Using vdW-DF in SIESTA, we calculate the minimum direct gap of 17 crystals of two elements one by one until one reaches 3.56 eV, within 0.20 eV. Previous calculations provide the formation energy of each candidate. They are listed in the table below.

| candidate | formation energy (eV/atom) |
|---|---|
| MgO (rock salt) | −2.9470 |
| ScN (rock salt) | −2.2179 |
| ZrO2 (P4_2/nmc) | −3.6152 |
| MgSe (rock salt) | −1.3660 |
| SiO2 (I4_1/amd) | −2.5112 |
| Si3N4 (P6_3/m) | −1.1523 |
| HfS2 (Pca2_1) | −1.6789 |
| SiGe (wurtzite) | 0.0680 |
| ZnO (zinc blende) | −1.6865 |
| CaF2 (Pmc2_1) | −4.2140 |
| SiO2 (P3_221) | −2.7158 |
| ZnO (rock salt) | −1.5830 |
| CaF2 (fluorite) | −4.4276 |
| Si3N4 (I-43d) | −1.0642 |
| CaF2 (rutile) | −4.3518 |
| CaF2 (P4/mmm) | −4.1497 |
| Si3N4 (Fd-3m) | −0.9863 |

To choose among the candidates, we use what earlier results for crystals of two elements show: a higher formation energy mostly comes with a smaller minimum direct gap. The search starts with MgO, which gives 4.39 eV. Since the result lies above the target, we turn to a crystal with a higher formation energy. This is SiO2 (I4_1/amd), at −2.5112 eV/atom, and it gives 6.07 eV. The result for SiO2 (I4_1/amd) moved away from the target, against the rule of thumb, so the formation energy is not all that counts. The search continues. Since the result lies above the target, we turn to a crystal with a higher formation energy. This is Si3N4 (Fd-3m), at −0.9863 eV/atom, and it gives 3.43 eV. The search ends with this crystal, after three runs.